### Which biaxial strain in the (10-10) plane gives Zn2CdHgS4 (P3m1) the right minimum direct gap

The question here is at which biaxial strain in the (10-10) plane the minimum direct gap of Zn2CdHgS4 (P3m1) reaches 1.71 eV, within 0.01 eV. We'll answer it with HSE06@PBE calculations in GPAW. Before any of this, the crystal structures were relaxed using PBEsol. We can only run it at -1, 0, +1 and +2 %, so those are the settings to pick from.

We start at 0 % and get 1.81 eV. We're over the target. To see which way things go, we try +2 %, and that gives 1.62 eV. The linear estimate from the last two runs puts the target at about +1.1 %. At +1 %, the nearest option, we get 1.71 eV. That lands inside the tolerance around the target of 1.71 eV, so we stop.